Calculations with r2SCAN in GPAW 26.7.0 determine at which biaxial strain in the (001) plane the minimum direct gap of ScInSiGeO7 (P1) reaches 4.050 eV, to within 0.004 eV. The accessible settings are limited to -1, -0.5, 0, +0.5 and +1 %.

At 0 %, the first run yields 4.016 eV. One run cannot show the direction for a value below the target. A run at -1 % is added and gives 4.050 eV. The result lies close enough to 4.050 eV, within the tolerance, and the search is complete.